The target is a mean nearest-neighbour distance of 2.673 Å for SrLi4Se2I2 (P4/mmm), with a tolerance of 0.001 Å. We vary the strain along [110] under uniaxial stress and calculate each setting with PBEsol in GPAW. The choice is limited to -2, -1, 0, +1 and +2 %. Runs at other settings are not possible.

At +1 %, the first calculation gives 2.690 Å. The result so far is too high, and stretching a crystal usually moves its atoms apart. On that basis the search continues with −1 %, which returns 2.680 Å.

The last two points, joined by a straight line, suggest about −2.4 %. We take the nearest available setting, −2 %, which gives 2.673 Å. With this result inside the tolerance, the search is complete. It took three runs in total.

Below, the same runs are set out in a single table, in the order in which they were carried out.

\begin{tabular}{lr}
\hline
strain (\%) & mean nearest-neighbour distance (Å) \\
\hline
1 & 2.690 \\
-1 & 2.680 \\
-2 & 2.673 \\
\hline
\end{tabular}